The task is to find the strain along the line at right angles to a shortest lattice vector under uniaxial stress at which PbBi2Se4 (single layer) has a band gap of 1.335 eV, within 0.005 eV. Calculations with HSE06@PBE, run in GPAW, provide the answer. The atomic positions and cell shapes were taken from r2SCAN relaxations done beforehand. The available runs cover 0, +1, +2 and +3 % and nothing in between.

At 0 %, the first calculation yields 1.344 eV. An extreme setting was tried first, and the result was too high. The settings on the far side of it do not exist, so the search turns to +2 %. This run gives 1.276 eV. Since the target falls between the values at 0 % and +2 %, we try +1 %, which sits between them, and get 1.332 eV. The value meets the target of 1.335 eV within the tolerance. The search is complete after three runs. Between the runs, interpolation puts the exact value of 1.335 eV at about +0.75 %.